## Adjustment of pressure toward a set mean nearest-neighbour distance for YCuSO (Pmm2)

At which pressure does the mean nearest-neighbour distance of YCuSO (Pmm2) come to 2.14 Å, within 0.01 Å? This was answered with PBEsol calculations in GPAW 26.7.0. Runs were possible only at 0, 5, 10, 15 and 20 GPa.

At 0 GPa, the first run gave 2.16 Å. It is known that pressure usually brings the atoms closer together. Because the current value was too high, 5 GPa was chosen next. It gave 2.14 Å. The result fell inside the tolerance, so no further runs were made. The search took two runs.